We seek the biaxial strain in the (001) plane that brings the mean nearest-neighbour distance of Al5GaN6 (Cm) to 1.8929 Å. The tolerance is 0.0010 Å. Calculations use PET-MAD-S 1.6 in UPET 0.3.1. Calculations are available only at -2, -1, 0, +1 and +2 %.

A first run at +2 % yields 1.9027 Å. The current result is too high. It is known that stretching a crystal usually moves its atoms apart. The search therefore moves to 0 %, which gives 1.8925 Å. This value is close enough to 1.8929 Å. The search is complete after two runs.